At which share of Se replaced by Te does the volume per atom of ZnIn2Se4 (I-42m) reach 26.5 Å³, within 0.3 Å³? We answer this with PBEsol calculations in VASP. The search is limited to 0, 25, 50, 75 and 100 %. Runs at other settings are not possible.

The first run, at 50 %, gives 29.9 Å³. Above target. With only one run the direction is unclear, so we test 75 %, which gives 31.4 Å³. The last step went the wrong way. We go to the other side, to 25 %, and get 28.3 Å³. The value moved toward the target but stopped short. At 0 %, further on, it is 26.6 Å³. The result meets the tolerance. We stop here.